The in-plane stress of Ti5CoSb2 (I4/mcm) is to be brought to 2.9 GPa, within 0.6 GPa, by choosing the biaxial strain in the (100) plane. The calculations use UPET 0.3.1 with PET-OMAD-S. Calculations can be done at -3, -1.5, +1.5 and +3 % and at no other setting.

Starting at −1.5 %, the result is −3.3 GPa. It is known that more stretching needs more tensile stress. With the current value too low, the search continues at +3 %, which yields 5.7 GPa. A straight line through the last two runs reaches the target at about +1.6 %. The nearest setting available is +1.5 %, which gives 3.0 GPa. With this value the target of 2.9 GPa is met, and no further run is needed.

Every run described above is included in the table below, which keeps the order in which the runs were made.

| strain (%) | in-plane stress (GPa) |
|---|---|
| −1.5 | −3.3 |
| 3 | 5.7 |
| 1.5 | 3.0 |